For KMgH3 (cubic perovskite), we search for the biaxial strain in the (001) plane that yields a mean nearest-neighbour distance of 2.1411 Å within 0.0010 Å, running PBEsol calculations in VASP. Runs are available at -0.75, 0, +0.75 and +1.5 % and at no other settings.

The first run, at 0 %, gives 2.1521 Å. The search now has a value that is too high. Because stretching a crystal usually moves its atoms apart, it turns to -0.75 %, and this run produces 2.1405 Å.

This meets the target of 2.1411 Å within the tolerance, so no further runs are needed. Interpolating between the runs, we expect exactly 2.1411 Å at about -0.711 %.